The goal is a mean nearest-neighbour distance of 3.0507 Å for Sn5Te3Se2 (R-3m), within 0.0007 Å, by adjusting the strain along [0001] under uniaxial stress. The runs below were done with LDA in SIESTA. Runs can be set up at -2.4, -1.2, 0, +1.2 and +2.4 %, but not at any setting other than these.

At 0 % the result is 3.0574 Å.

So far the result is too high, and because stretching a crystal usually moves its atoms apart, the search moves to -2.4 %. That run gives 3.0506 Å.

This result is close enough to 3.0507 Å, and the search ends after two runs.